Crystals that contain indium: locating a crystal by its shear modulus

Target: shear modulus equal to 59.1 GPa within 1.0 GPa, among 10 crystals that contain indium. Method SevenNet-l3i5, code SevenNet, one candidate per run.

Known mean nearest-neighbour distances from earlier calculations, per candidate:

```
candidate        structure  mean nearest-neighbour distance (Å)
InAuTeSe              P3m1                               2.6808
AlIn4Sb5                Cm                               2.7980
AlGa2In2As5             Cm                               2.5238
InN            zinc blende                               2.1906
In2Pd               P4/mmm                               2.8533
Ga3InSb2P2            Fmm2                               2.5103
GaIn5Sb4AsP             Cm                               2.6851
AlGaIn2O4            P-3m1                               2.0700
Al2GaIn5As2P6           Cm                               2.4891
In6As4PN              Pmm2                               2.4875
```

The choice is guided by earlier results for crystals that contain indium, where a larger mean nearest-neighbour distance mostly came with a lower shear modulus.

Starting with In6As4PN, the shear modulus comes out as 24.5 GPa.

The result is too low. AlGaIn2O4, whose mean nearest-neighbour distance is 2.0700 Å and so smaller, gives 59.4 GPa.

This crystal meets the target within the tolerance. Total: two runs.